Among 15 crystals of four elements, we want one whose formation energy is -0.69 eV/atom, within 0.06 eV/atom. The formation energy comes from PBE+D3 calculations in SIESTA, one crystal at a time. The table below shows the volume per atom for each candidate. These values come from earlier calculations.

| candidate | structure | volume per atom (Å³) |
|---|---|---|
| Mg6TeSeS4 | R3 | 25.072 |
| Na6AsPS8 | P-4 | 21.474 |
| AlGa2InSb4 | P3m1 | 31.291 |
| AlGaSbP | P3m1 | 25.035 |
| Zn6TeSeS4 | R3 | 21.841 |
| Ga7InSe4S4 | Cm | 24.459 |
| Si2SnS2O4 | P1 | 17.522 |
| BiSbTe2Se | C2/m | 32.351 |
| Zn3HgTeS3 | Cm | 23.311 |
| Cs5Rb6NaO12 | Pmm2 | 23.696 |
| MgZnCdO3 | Cm | 13.515 |
| InCuP2O6 | C2 | 12.044 |
| InAgTeS | I2_12_12_1 | 28.623 |
| BiSbTe2Se | P2/m | 31.706 |
| Ga4TeSeS2 | P3m1 | 25.138 |

For crystals of four elements, earlier results show that a larger volume per atom mostly goes with a higher formation energy. We use this to pick the next candidate.

The first candidate is Ga4TeSeS2. The calculation gives -0.59 eV/atom. Too high. We move to a smaller volume per atom and choose Ga7InSe4S4, whose volume per atom is 24.459 Å³. The result is -0.67 eV/atom. This is the crystal we were looking for.